Finding a given density among crystals of space group P3m1

Which of 15 crystals of space group P3m1 comes to a density of 5.86 g/cm³, give or take 0.20 g/cm³? To find out, PBE+D3(BJ) calculations in GPAW 26.7.0 are run for one candidate at a time.

The following table lists the candidates with the mean atomic mass of each, taken as known.

| candidate | mean atomic mass (u) |
|---|---|
| GeSnSeS3 | 61 |
| Al2GePbI2 | 98 |
| Bi2TeSe | 156 |
| NbBiI | 143 |
| SiC | 20 |
| Zr2TiSe3S3 | 63 |
| Mo2TeSeS2 | 77 |
| VWTe2S2 | 92 |
| Bi2SbSe3 | 129 |
| Nb3MoSe4S4 | 68 |
| AlBP2 | 25 |
| Al3SbAs2 | 59 |
| VAsCl | 54 |
| HfW2S6 | 82 |
| Ga5InAs6 | 76 |

Among crystals of space group P3m1, a higher mean atomic mass has generally gone together with a higher density in earlier results, which helps to decide which candidate to try. The search opens with SiC, for which the result is 3.22 g/cm³. The value is too low, which points to a higher mean atomic mass. The next choice, Mo2TeSeS2 at 77 u, yields 6.62 g/cm³. A straight line through the last two results puts the target at a mean atomic mass of about 64 u. Of the candidates left, Zr2TiSe3S3 comes nearest, at 63 u, and gives 4.78 g/cm³. The last two results, taken on a straight line, point to a mean atomic mass of about 71 u, so Nb3MoSe4S4 is chosen, whose mean atomic mass of 68 u is closest among those left. It gives 5.79 g/cm³. This result lies within the tolerance, and the crystal is the one sought.